## Locating a target density for GeSnSe4 (I-4) by scanning the biaxial strain in the (001) plane

This work finds, by PBE calculations with VASP, the biaxial strain in the (001) plane for which the density of GeSnSe4 (I-4) equals 4.319 g/cm³ to within 0.005 g/cm³. The accessible settings are limited to -0.75, 0, +0.75 and +1.5 %.

We start at +0.75 % and obtain 4.352 g/cm³.

The value so far is too high. Since stretching a crystal usually lowers its density, the next run uses +1.5 % and gives 4.322 g/cm³. This value is within the tolerance, and the search stops here after two runs.